The aim here is to find the pressure at which the density of KF (rock salt) reaches 3.26 g/cm³, to within 0.03 g/cm³. This was done with calculations using rSCAN in VASP 6.6.1. Because the available runs cover just 0, 5, 10 and 15 GPa, the question can only be answered to the resolution of these settings.

The search began with a run at 10 GPa, giving 3.09 g/cm³. It is known that pressure raises the density. As the result up to this point was too low, this pointed towards 15 GPa, which gave 3.26 g/cm³. As this falls within the tolerance, no further runs were needed.